Here is our question. At which pressure does the lattice parameter a of ZrTiN2 (P4/mmm) reach 3.089 Å, within 0.001 Å? We answer it with PBEsol calculations in Quantum ESPRESSO 7.5. Only the following settings can be chosen for a run: 0, 2, 4 and 8 GPa.

First we try 0 GPa. We obtain 3.118 Å. The current value is too high. Here the physics helps, since pressure usually shortens the lattice parameters. The next setting is therefore 4 GPa. It gives 3.103 Å.

The last two runs define a straight line. That line hits the target near 7.7 GPa. We run at 8 GPa, the nearest setting, and obtain 3.089 Å. The result is close enough to the target of 3.089 Å. We can stop the search now.